### Mean nearest-neighbour distance of GaP (zinc blende) as a function of strain along [001] under uniaxial stress, and where it meets the target

The question here is at which strain along [001] under uniaxial stress the mean nearest-neighbour distance of GaP (zinc blende) reaches 2.3867 Å, within 0.0004 Å. I answered it with MACE-MPA-0 calculations in MACE 0.3.16. I should say that runs are possible at -1.6, -0.8, 0, +0.8 and +1.6 % and at nothing in between.

The first run, at -1.6 %, gave 2.3808 Å. The value so far is too low. Since stretching a crystal usually moves its atoms apart, the next setting belongs on the side that corrects this, so I tried 0 %, which gives 2.3848 Å. Drawing a straight line through the last two results puts the target at roughly +0.76 %. The closest setting I could use was +0.8 %, and it gave 2.3870 Å. That meets the target within the tolerance, so there was no need to go further. In all, the search used three runs.

The runs described so far are listed below in the order they were made.

```
strain (%)  mean nearest-neighbour distance (Å)
-1.6                                     2.3808
0                                        2.3848
0.8                                      2.3870
```